The aim was to find the biaxial strain in the (0001) plane at which the mean nearest-neighbour distance of YGa2 (P6/mmm) reached 2.674 Å, within 0.002 Å. This was answered with AM05 calculations in VASP 6.6.1. No runs were possible between or beyond the listed settings, which were 0, +1.2, +2.4 and +3.6 %.

A first run at 0 % gave 2.648 Å.
The result up to this point was too low, and stretching a crystal usually moves its atoms apart. The search therefore went on with +1.2 %, which gave 2.667 Å.
The right way, but not far enough: a run at +2.4 %, further along, gave 2.675 Å.
This was within the tolerance, and the search ended after three runs.
The runs, interpolated, placed an exact 2.674 Å near +2.25 %.